**Finding the uniaxial strain along z at which CdF2 (fluorite) reaches a set volume per atom**

Goal: the uniaxial strain along z at which the volume per atom of CdF2 (fluorite) reaches 13.61 Å³, within 0.03 Å³. Calculations use PBE in the unnamed plane-wave code. The choice is limited to -3, -2.5, -2, -1.5, -1, -0.5, 0, +0.5, +1, +1.5, +2 and +2.5 %. Runs at other settings are not possible.

At +0.5 %, the first calculation gives 13.79 Å³. Stretching a crystal usually gives it more volume. The value so far is too high. So -1 % is tried next. It gives 13.59 Å³. This lies within the tolerance. The search ends. Between the runs, interpolation gives about -0.850 % for exactly 13.61 Å³.